Search of crystals of space group C2 for a specified value of Debye temperature

From a set of 13 crystals of space group C2, a crystal with a Debye temperature of 437.22 K is sought, with a tolerance of 20.00 K. The Debye temperature is computed for one candidate at a time using PBE in VASP 6.6.1.

The following table lists the candidates and their known mean atomic mass.

| candidate | mean atomic mass (u) |
|---|---|
| Mg2C2S3O3 | 22 |
| Si3SnO8 | 28 |
| Si2CO6 | 18 |
| Zr2GeO6 | 39 |
| Si2Se3S | 54 |
| Al2B3As5 | 46 |
| Y2TaNbO8 | 48 |
| Si2Te3S | 79 |
| Ge2SnO6 | 40 |
| Cd4P6ICl | 66 |
| TeSe5 | 87 |
| Si2GeO6 | 25 |
| ZnHg2Se3 | 117 |

The selection of candidates is guided by earlier results for crystals of space group C2, in which a higher mean atomic mass mostly goes with a lower Debye temperature.

Al2B3As5 is taken as the first candidate. The calculated Debye temperature is 510.48 K. This is too high, so a crystal with a higher mean atomic mass is chosen next: Si2Se3S, with a mean atomic mass of 54 u. It gives 234.23 K. Fitting a straight line to the last two points gives a mean atomic mass of roughly 48 u for the target. Among the candidates left, Y2TaNbO8, with 48 u, is closest. Its result is 450.79 K. With this result the search is complete after three runs. The crystal matches 437.22 K within the tolerance.